Searching crystals of space group Cm for a wanted minimum direct gap

Which of 12 crystals of space group Cm has a minimum direct gap of 1.15 eV, within 0.10 eV? To find out, we calculate the minimum direct gap with r2SCAN+D3(BJ) in the unnamed code, one candidate at a time. Keep in mind that a different method, PBEsol, was used to relax the crystal structures before these calculations were done. The table below gives the known mean atomic mass of each candidate.

```
candidate      mean atomic mass (u)
Sc2AlGaSiO8                   26.36
GaIn3N4                       58.78
GaIn3P4                       67.26
GaInN2                        53.14
GaIn3As4                      89.23
Sc3Al2InN6                    32.31
AlGa2In3As3P3                 69.05
Ga5SbAs4                      77.01
MgZnCdO3                      41.68
HfTi3O8                       37.51
AlGaIn2As3P                   72.76
HfTi3S8                       48.21
```

Among crystals of space group Cm, earlier results show that the minimum direct gap is mostly smaller when the mean atomic mass is higher. This guided which candidate we tried. Our first choice is AlGaIn2As3P, with a calculated minimum direct gap of 0.99 eV. We need to bring the value up, so the next crystal should have a lower mean atomic mass. We pick AlGa2In3As3P3 (69.05 u) and get 0.69 eV. The result for AlGa2In3As3P3 moved away from the target, against the rule of thumb. So the mean atomic mass is not all that counts, and we continue the search. Since we are below the target, we look for a lower mean atomic mass. For GaIn3P4 it is 67.26 u, and the result is 1.16 eV. This crystal fulfils the target of 1.15 eV. It is the one we were looking for, found after three runs.